This search looks for a volume per atom of 23.1 Å³, within 0.6 Å³, among 13 crystals that contain chromium. Each candidate is calculated in turn, using rev-vdW-DF2 in VASP. The mean atomic mass is already known for each candidate:

| candidate | structure | mean atomic mass (u) |
|---|---|---|
| CrSbCl | P3m1 | 69.74 |
| CrWO6 | P2_1/m | 41.48 |
| CrRuCl6 | R3 | 45.72 |
| CrCu2Se4 | P-42m | 70.71 |
| TiCrCl6 | C2 | 39.07 |
| CrAsBr | P3m1 | 68.94 |
| CrReO6 | P2_1/m | 41.77 |
| CrPS3 | C2/m | 35.83 |
| Cr2GePbO6 | P4mm | 47.98 |
| CrGaS2I2 | Pmm2 | 73.27 |
| VCrN2Cl2 | P-6m2 | 33.64 |
| CrFeI3Br3 | R3 | 91.03 |
| NbCrSe2S2 | P2/m | 61.16 |

In earlier results for crystals that contain chromium, the mean atomic mass and the volume per atom mostly rise together. A higher mean atomic mass points to a larger volume per atom. This guides the search. First candidate: CrWO6. Result: 12.2 Å³. Too low. We pick a candidate with a higher mean atomic mass, CrGaS2I2 (73.27 u). The result is 26.2 Å³. The last two results give a linear estimate: a mean atomic mass of about 66.23 u. Of the candidates left, CrAsBr is closest, at 68.94 u. It gives 21.8 Å³. A straight line through the last two results puts the target at a mean atomic mass of about 70.22 u. Among those left, CrSbCl comes nearest (69.74 u). It gives 23.1 Å³. This crystal is the match. The search took four runs.